The target is a defect formation energy of 0.624 eV, with a tolerance of 0.100 eV, and the candidates are 12 point defects in crystals that contain iron. Their defect formation energy is calculated individually with MACE-MPA-0 in MACE. For each candidate, the table below gives the maximum shift of a host atom obtained in previous calculations.

```
candidate   crystal structure                                                                        defect  max. shift of a host atom (Å)
La2FeCoSi2              P-4m2                                           Si-on-Fe antisite, cell of 24 atoms                          0.140
ThAl8Fe4               I4/mmm                            Fe-on-Al antisite (14-fold site), cell of 26 atoms                          0.057
AlFe3                   Fm-3m                                           Fe-on-Al antisite, cell of 32 atoms                          0.047
CrFeB4                  P-6m2                                           Cr-on-Fe antisite, cell of 24 atoms                          0.025
Fe2B                   I4/mcm                                              H interstitial, cell of 25 atoms                          0.078
BaFe2As2               I4/mmm                                                  Fe vacancy, cell of 24 atoms                          0.110
Al3FeCo4                Im-3m                                                  Co vacancy, cell of 31 atoms                          0.065
Fe2CoNiB2                Fmm2                                              C interstitial, cell of 37 atoms                          0.423
NaFeAs                 P4/nmm                                           Na-on-As antisite, cell of 24 atoms                          0.248
Fe3CoNi8                 Cmmm                  Co-on-Fe antisite (next to 2 Co and 10 Ni), cell of 24 atoms                          0.012
TaFeSb                  I-4m2  Ta-on-Fe antisite, −0.5% biaxial strain in the (001) plane, cell of 24 atoms                          0.196
Fe2WB3                   Amm2                                                   W vacancy, cell of 35 atoms                          0.114
```

Earlier results for point defects in crystals that contain iron show that those with a larger maximum shift of a host atom mostly have a higher defect formation energy. This guides the choice of the next candidate.

The first calculation, for the Na-on-As antisite in NaFeAs, yields a defect formation energy of 3.420 eV. The value lies above the target. Choosing a smaller maximum shift of a host atom, the next candidate is the Cr-on-Fe antisite in CrFeB4 at 0.025 Å, giving -0.322 eV. By a linear estimate, the target corresponds to a maximum shift of a host atom of about 0.081 Å. The candidate nearest to this, the H interstitial in Fe2B at 0.078 Å, yields 0.589 eV. This is the crystal that was looked for, and the search stops here.